The goal is a volume per atom of 12.080 Å³, within 0.040 Å³, for BeSO4 (I-4). The setting to adjust is the biaxial strain in the (001) plane, and each run uses PBEsol in VASP. Runs can only be set up at the following settings: -2.4, -1.2, 0, +1.2 and +2.4 %.

Starting at 0 %, the result is 11.861 Å³.

So far the result is too low, and it is known that stretching a crystal usually gives it more volume. The search therefore continues with +1.2 % and obtains 12.070 Å³.

The target of 12.080 Å³ is now met within the tolerance, and the search is complete.